### Searching crystals that contain indium for a target volume per atom

We look for a crystal among 13 crystals that contain indium whose volume per atom is 23.9 Å³, to within 0.6 Å³. Candidates are calculated one by one with r2SCAN in the unnamed code.

The table below gives the mean atomic mass of every candidate, which is known beforehand.

| candidate | mean atomic mass (u) |
|---|---|
| La2MgIn9 (P-3m1) | 111 |
| ScInN2 (Pmn2_1) | 47 |
| YAlInN3 (Cm) | 45 |
| Al2In2S5O (C2) | 46 |
| Ti4In2CO (P-3m1) | 56 |
| Ga3In2As2P3 (R3m) | 68 |
| Ga3InSb2As2 (P3m1) | 90 |
| InAgSnO4 (Pmc2_1) | 58 |
| AlInSn4P2 (P-6m2) | 85 |
| GaInTeSe (Ima2) | 98 |
| Al4GaInAs2P4 (C2) | 47 |
| AlIn2Sb2P (P3m1) | 89 |
| BaCaInRuO6 (F-43m) | 49 |

Earlier results for crystals that contain indium show that those with a higher mean atomic mass mostly have a larger volume per atom. This guides the choice of the next candidate.

Starting with Al4GaInAs2P4, we obtain 22.1 Å³.

The value lies below the target. The next candidate, Ti4In2CO, has a higher mean atomic mass of 56 u and yields 14.7 Å³.

Contrary to the rule of thumb, Ti4In2CO takes us further from the target. The mean atomic mass clearly does not decide everything, and we carry on. Since the value falls short of the target, Ga3InSb2As2 was taken next because of its higher mean atomic mass of 90 u. The result is 27.3 Å³.

A straight line through the two latest results meets the target at a mean atomic mass of about 81 u, so the next candidate is AlInSn4P2, at 85 u. It yields 24.1 Å³.

This crystal is the one the search was for. It took four runs to find it.